Finding the biaxial strain in the (001) plane that gives MnF2 (rutile) the volume per atom I want

The question is at which biaxial strain in the (001) plane the volume per atom of MnF2 (rutile) reaches 13.56 Å³, within 0.03 Å³, and PBEsol calculations in GPAW are used to find it. The choice is restricted to 0, +1.2, +2.4 and +3.6 %, since those are the only settings at which runs can be made.

Starting at 0 %, the calculation yields 13.23 Å³. The value so far is too low, and since stretching a crystal usually gives it more volume, the next setting to try is +2.4 %, which gives 13.56 Å³. That meets the target within the tolerance, so we can stop here.